### Biaxial strain in the (10-10) plane as a handle on the strain normal to the plane of ZnCO3 (R-3c)

At which biaxial strain in the (10-10) plane does the strain normal to the plane of ZnCO3 (R-3c) reach 1.35 %, to within 0.20 %? We answer this with PBEsol calculations in VASP. Keep in mind that runs can be done only at -3, -1.5, +1.5 and +3 %.

Our first run is at +3 %. It yields -2.13 %. The current result is too low. We know that a crystal that is stretched in a plane usually gets thinner across it, so we move to -1.5 %, and the value there is 1.27 %. This meets the target of 1.35 % within the tolerance, so no further runs are needed. In total the search took two runs.